The aim was to find, among 10 crystals that contain oxygen, a crystal whose maximum zone-centre phonon frequency without LO shift is 782 cm⁻¹ to within 20 cm⁻¹. Each candidate was calculated separately using r2SCAN+D4 in the unnamed plane-wave code. The table below gives the volume per atom of the candidates, taken from earlier calculations.

```
candidate,volume per atom (Å³)
Bi2SI2O (P-4m2),27.632
Ca2SiO4 (I4/mmm),10.499
MgAl2O4 (Imma),9.207
Sb2O3 (P-3m1),13.984
Mg2ZnO3 (P-3m1),9.359
KBiO2 (P4mm),17.420
Ca2MgO3 (P-3m1),12.165
Ga4CN2O (I-42m),11.636
CsSe2O6 (Fd-3m),12.984
BaSrO4 (Cmmm),15.244
```

For crystals that contain oxygen, previous results indicate that the volume per atom and the maximum zone-centre phonon frequency without LO shift tend to move in opposite directions: where the volume per atom is larger, the maximum zone-centre phonon frequency without LO shift is mostly lower. This informs the order of candidates. For the first candidate, Mg2ZnO3, the maximum zone-centre phonon frequency without LO shift comes out as 640 cm⁻¹. The value is too low. Moving to a smaller volume per atom, the next candidate was MgAl2O4, with 9.207 Å³, and it gave 780 cm⁻¹. The result agrees with 782 cm⁻¹, which identifies this crystal as the one sought.